# Point defects in crystals that contain nitrogen: selection by substitution energy

Task: find which of 9 point defects in crystals that contain nitrogen has a substitution energy of 8.157 eV, within 0.200 eV. The substitution energy is calculated for one candidate at a time with PBEsol in VASP 6.6.1. Starting point: change in volume per atom per candidate, from earlier calculations.

```
candidate   crystal structure                      defect  change in volume (%)
BN                   wurtzite   S-doped, cell of 36 atoms                 4.182
Sc2AlN3                  Immm  Ti-doped, cell of 30 atoms                -1.578
TiSi5N8                    Pm   S-doped, cell of 28 atoms                 3.690
WMoN2                    Pmm2  Sn-doped, cell of 32 atoms                 2.478
Sc3ZrN4                 Pm-3m   P-doped, cell of 32 atoms                 3.379
Ti2TaWN4                 P3m1   O-doped, cell of 32 atoms                 0.181
GaAlN2                  P-4m2   O-doped, cell of 32 atoms                 0.875
Si2Ge3SnN8                 Pm  Ga-doped, cell of 28 atoms                 2.645
Zr4HfN5                  R-3m   O-doped, cell of 30 atoms                 0.089
```

The choice of candidates follows a trend seen earlier for point defects in crystals that contain nitrogen. Where the change in volume per atom is larger, the substitution energy is mostly higher as well. O-doped GaAlN2 is calculated first and gives -0.633 eV. The value falls short of the target. Next is S-doped BN, which has a larger change in volume per atom (4.182 %). Result: 8.291 eV. This crystal meets the target, and no further candidates need to be checked.